For Zn7HgTe7Se (Pm) I wanted the strain along [001] under uniaxial stress at which the band gap reaches 0.509 eV, within 0.010 eV. I searched for it with PBEsol calculations in GPAW. I took the crystal structures as relaxed with r2SCAN and did not relax them again. Runs can be done at -2, -1, 0, +1 and +2 % and at no other setting.

My first run was at 0 %. It gave 0.459 eV. The value is too low, and one run alone does not show the direction. A second run at −2 % gave 0.546 eV. The last two runs put the target at about −1.1 % on a straight line. At −1 %, the nearest available setting, I got 0.504 eV. Since this lies within the tolerance, no further runs were needed. The search took three runs in total.